Zn3PbTe2Se2 (Cm): search over biaxial strain in the (010) plane for a target in-plane stress

Goal: an in-plane stress of -0.80 GPa for Zn3PbTe2Se2 (Cm), within 0.20 GPa, by tuning the biaxial strain in the (010) plane. Calculations: PBEsol in VASP 6.6.1. My runs have to be done at one of -2.4, -1.2, +1.2 and +2.4 %.

The first run, at -2.4 %, gives -1.48 GPa.

Result is too low. From physics, more stretching needs more tensile stress. Next I ran +1.2 %, and it gave 0.82 GPa.

The last two runs, joined by a straight line, point to about -1.3 %. The closest I can take is -1.2 %, which gives -0.78 GPa.

That matches -0.80 GPa within tolerance. Done.

Here are all the runs described above, in the order I made them.

```
strain (%)  in-plane stress (GPa)
-2.4                        -1.48
1.2                          0.82
-1.2                        -0.78
```